The question is which of 8 films that contain oxygen has an electron affinity of 4.4 eV, within 0.2 eV. It is answered by calculating the electron affinity of the candidates one by one, with vdW-DF2 in SIESTA 5.4.2. Before these calculations, the crystal structures had been relaxed with PBE.

Before the search is started, the known values of band gap for the candidates are listed, taken from earlier calculations.

```json
[
  {"candidate": "TiVO4(010)", "crystal structure": "Cmmm", "film": "6.6 Å", "band gap (eV)": 0.2},
  {"candidate": "TiGeO4(010)", "crystal structure": "Cmmm", "film": "16.3 Å", "band gap (eV)": 0.9},
  {"candidate": "GeSnO4(010)", "crystal structure": "Cmmm", "film": "13.3 Å", "band gap (eV)": 0.6},
  {"candidate": "LiNbO3(10-11)", "crystal structure": "R-3", "film": "4.3 Å", "band gap (eV)": 3.1},
  {"candidate": "SiGeO4(110)", "crystal structure": "C222_1", "film": "15.2 Å", "band gap (eV)": 3.8},
  {"candidate": "BaSeO4(100)", "crystal structure": "Pnma", "film": "13.7 Å", "band gap (eV)": 3.3},
  {"candidate": "MgTi2O5(001)", "crystal structure": "Cmcm", "film": "10.1 Å", "band gap (eV)": 2.1},
  {"candidate": "KCaCO3F(11-20)", "crystal structure": "P-6m2", "film": "12.9 Å", "band gap (eV)": 3.9}
]
```

For films that contain oxygen, the band gap and the electron affinity have mostly moved in opposite directions in earlier results: a larger band gap went with a smaller electron affinity. The next candidate is chosen on this basis.

A value of 5.5 eV is obtained for TiVO4(010), the first candidate.

A larger band gap should bring the value down, so TiGeO4(010) is chosen, with 0.9 eV. Its result is 6.9 eV.

The result for TiGeO4(010) has moved away from the target, against the rule of thumb. So band gap is not all that counts, and the search is continued. A larger band gap should bring the value down, so LiNbO3(10-11) is chosen, with 3.1 eV. Its result is 4.3 eV.

With this crystal the target is reached, so no further candidates need to be calculated.